Searching crystals that contain manganese for a chosen elastic constant C44

Among 12 crystals that contain manganese, we looked for one with an elastic constant C44 of 85.8 GPa, allowing 3.0 GPa, and evaluated the candidates one by one with PET-OMat-S in UPET 0.3.1. The volume per atom of every candidate is available from earlier calculations and is collected here.

```
candidate      structure  volume per atom (Å³)
Mn2NiPd           P4/mmm                 13.65
MnNi2Si          Heusler                 11.46
MnBe3AgAu3            R3                 14.04
MnZn5O6             P3m1                 12.71
MgMn6AlGa2As3      P-6m2                 14.34
Mn2TeSe            P-6m2                 21.21
MnFeNi              I4mm                 11.32
MnFe2Co             P4mm                 11.38
Mn2CdSi           P4/mmm                 14.03
MnCu3             P4/mmm                 12.33
MnCrBiP             P3m1                 17.46
Mn3Fe2            I4/mmm                 11.11
```

Earlier results for crystals that contain manganese show that those with a larger volume per atom mostly have a lower elastic constant C44, which guides the choice among these candidates.

The first candidate is Mn3Fe2, whose elastic constant C44 comes out as 118.0 GPa. Since the result is too high, we chose Mn2CdSi, whose volume per atom is larger at 14.03 Å³, and obtained 65.4 GPa. The last two results, taken on a straight line, call for a volume per atom near 12.90 Å³, and the best match remaining, MnZn5O6 with 12.71 Å³, gives 34.1 GPa. The result for MnZn5O6 moved away from the target, against the rule of thumb, so the volume per atom is clearly not all that counts. We continued the search nonetheless. Since the result is too low, we chose MnFeNi, whose volume per atom is smaller at 11.32 Å³, and obtained 101.4 GPa. A linear estimate from the last two results points to a volume per atom of about 11.64 Å³. Among those left, MnNi2Si (11.46 Å³) is closest, with a result of 91.8 GPa. The result exceeds the target, so the next choice was MnCu3, with its larger volume per atom of 12.33 Å³. It gives 82.9 GPa. That is close enough to the target, 85.8 GPa, and the search ends with this crystal after six runs.